Pressure required for a given density of La2AlFeO6 (Fm-3m)

The pressure is sought at which La2AlFeO6 (Fm-3m) has a density of 6.706 g/cm³, with a tolerance of 0.010 g/cm³. Calculations with r2SCAN in the unnamed code decide the question. Runs can be performed at 0, 2.5, 5 and 7.5 GPa, and at no other setting.

Starting at 7.5 GPa, the result is 6.862 g/cm³.

It is known that pressure raises the density. With the present value too high, the next run uses 2.5 GPa and gives 6.708 g/cm³. The result lies within the tolerance, so the search ends here.